**Finding the isotropic strain that gives PtSe2 (2H-MoS2 type) a chosen volume per atom**

We look for the isotropic strain at which the volume per atom of PtSe2 (2H-MoS2 type) reaches 23.0 Å³ within 0.2 Å³, and answer this with PBE+D3(BJ) calculations in the unnamed plane-wave code. Only the settings -0.74, -0.31, 0, +4.53 and +5.34 % are open to calculation.

Our first run uses 0 % and returns 20.2 Å³.

So far the result is too low, and a stretched lattice has more volume per atom. The search therefore continues with +5.34 % and obtains 23.6 Å³.

The last two runs, joined by a straight line, point to about +4.40 %. At +4.53 %, the nearest available setting, the result is 23.1 Å³.

The value falls within the tolerance, and the search concludes here.